For Sc2AlGaO6 (Cm), where does the density hit 3.992 g/cm³, to within 0.010 g/cm³, as we vary the biaxial strain in the (010) plane? We find out with PET-OMat-S in UPET. We're limited here, because the only settings available for a run are -2.4, -1.2, 0, +1.2 and +2.4 %.

We start at +1.2 %, which gives 4.071 g/cm³. What we have so far is too high. Physics helps here: stretching a crystal usually lowers its density. Following that, the next setting is +2.4 %, and it gives 3.997 g/cm³. This lands close enough to 3.992 g/cm³, so we are done after two runs.